# Selecting one of the crystals that contain hafnium by its bulk modulus

In this exercise, the bulk modulus of 9 crystals that contain hafnium is calculated candidate by candidate with PET-OMat-S in UPET 0.3.1, until one is found at 239.76 GPa within 3.00 GPa. For each candidate, the formation energy has already been calculated. The table gives these values.

\begin{tabular}{lrr}
\hline
candidate & structure & formation energy (eV/atom) \\
\hline
Hf2TiCrN4 & P-3m1 & -1.21 \\
HfSi2C3 & P3m1 & -0.07 \\
Zr7HfN8 & P2/m & -1.82 \\
Hf2TiCN2 & Imm2 & -1.54 \\
ZrHf2CN2 & P-3m1 & -1.58 \\
HfSi2Ge2C & Imm2 & 0.13 \\
HfCo2WSi2 & Pmc2\_1 & -0.64 \\
HfTaNbC3 & I4mm & -0.74 \\
HfCrWN3 & P3m1 & -0.70 \\
\hline
\end{tabular}

For crystals that contain hafnium, earlier results indicate that the bulk modulus is mostly lower where the formation energy is higher. The choice of candidate is guided accordingly. For HfSi2Ge2C, the first candidate, the bulk modulus is found to be 92.73 GPa. Since the value is too low, the next candidate should have a lower formation energy. We choose Zr7HfN8 (-1.82 eV/atom), which gives 238.27 GPa. The result matches the target of 239.76 GPa within the tolerance, so this is the crystal we were looking for.